Suppose we need the density of Ga2O3 (R-3c) to be 5.973 g/cm³, to within 0.008 g/cm³. At which biaxial strain in the (0001) plane does that happen? Calculations with GFN1-xTB in tblite 0.8.0 can tell us. You cannot pick any value you like here. Runs are possible at -1, -0.5, 0, +0.5 and +1 %, and at no other settings.

Starting at +1 %, the result is 5.899 g/cm³. So far the value is too low. Since stretching a crystal usually lowers its density, the next setting should lie on the side this points to, so we try +0.5 %. It gives 5.936 g/cm³. From the last two runs, a linear estimate puts the target at roughly 0.00 %. We take 0 %, the nearest available setting, and obtain 5.974 g/cm³. That is within the tolerance of the target, so the search is finished.